The task is to find which of 11 crystals of two elements has a transverse speed of sound of 2.8 km/s, within 0.1 km/s. Single-candidate runs with SevenNet-l3i5 in SevenNet 0.13.0 are used.

For all candidates the mean atomic mass is available in advance, as listed below.

<table>
<tr><th>candidate</th><th>mean atomic mass (u)</th></tr>
<tr><td>SiGe2 (Pmn2_1)</td><td>58</td></tr>
<tr><td>Ta3Nb (Cmmm)</td><td>159</td></tr>
<tr><td>PtSn (CsCl type)</td><td>157</td></tr>
<tr><td>Si3Sn (P-4m2)</td><td>51</td></tr>
<tr><td>Si9Sn (I-4m2)</td><td>37</td></tr>
<tr><td>InP (zinc blende)</td><td>73</td></tr>
<tr><td>TiIr7 (Fm-3m)</td><td>174</td></tr>
<tr><td>BeSe (zinc blende)</td><td>44</td></tr>
<tr><td>Cd3Sb2 (Pn-3m)</td><td>116</td></tr>
<tr><td>PtSe (rock salt)</td><td>137</td></tr>
<tr><td>CoCu (P-3m1)</td><td>61</td></tr>
</table>

In earlier results for crystals of two elements, mean atomic mass and transverse speed of sound mostly move in opposite directions, with a higher mean atomic mass corresponding to a lower transverse speed of sound. Candidates are chosen accordingly.

Starting with PtSe gives 1.6 km/s. Below target, so the next choice is InP, with a lower mean atomic mass of 73 u. It yields 2.9 km/s. With a deviation from 2.8 km/s inside the tolerance, this crystal is the one sought.